## Choosing the biaxial strain in the (001) plane at which WMoO6 (Amm2) attains a required density

This section looks for the biaxial strain in the (001) plane at which the density of WMoO6 (Amm2) comes to 6.501 g/cm³ (to within 0.010 g/cm³). The calculations use vdW-DF-C09 in SIESTA 5.4.2. Only the settings -1.5, 0, +1.5 and +3 % are available for calculation.

We begin at 0 %, which gives 6.436 g/cm³. The value so far is too low. Since stretching a crystal usually lowers its density, the next setting to try is -1.5 %, which gives 6.500 g/cm³. At -1.5 %, with 6.500 g/cm³, the target of 6.501 g/cm³ is met. This took two runs.